Which of 12 films that contain beryllium has an electron affinity of 3.62 eV, to within 0.04 eV? We calculate the electron affinity for one candidate at a time, using PBEsol in VASP 6.6.1.

Before we begin, it helps to look at the band gap of each candidate, known from earlier calculations.

| candidate | crystal structure | film | band gap (eV) |
|---|---|---|---|
| BeO(001) | P4_2/mnm | 5.4 Å | 5.363 |
| ZnBe3Se2S2(11-20) | R3m | 7.2 Å | 2.465 |
| Be3HgSe2S2(11-20) | R3m | 3.6 Å | 2.644 |
| ZnBeO2(110) | I-42d | 7.5 Å | 2.682 |
| BeSe(110) | zinc blende | 9.1 Å | 2.039 |
| BeInN(001) | Cmce | 5.0 Å | 0.852 |
| BeSnP2(110) | I-42d | 3.8 Å | 0.959 |
| MgBeSe2(11-20) | P3m1 | 9.7 Å | 2.910 |
| Be2Cd3TeS4(100) | I-4m2 | 7.7 Å | 0.661 |
| ZnBeCdSe3(11-20) | P3m1 | 4.0 Å | 2.516 |
| Zn2BeSeS2(11-20) | P3m1 | 7.5 Å | 2.647 |
| BeTe(110) | – | 12 Å, Te at the surface | 1.565 |

In earlier results for films that contain beryllium, the band gap and the electron affinity mostly move in opposite directions, with a larger band gap going with a smaller electron affinity. This tells us which candidate to pick.

First, MgBeSe2(11-20): the calculation gives 2.91 eV. The result is below the target, so the next candidate should have a smaller band gap. We choose BeTe(110), with 1.565 eV, and get 3.68 eV. Fitting a straight line to the last two results, we expect the target near a band gap of 1.670 eV. We try BeSe(110), the nearest remaining candidate at 2.039 eV, and get 3.93 eV. Against the rule of thumb, BeSe(110) takes us further from the target. This shows that band gap is not the only thing that matters, but we continue. We are above the target, so we go to Be3HgSe2S2(11-20), whose band gap is larger at 2.644 eV. This gives 3.59 eV. That is close enough to the target of 3.62 eV, so the search ends with this crystal.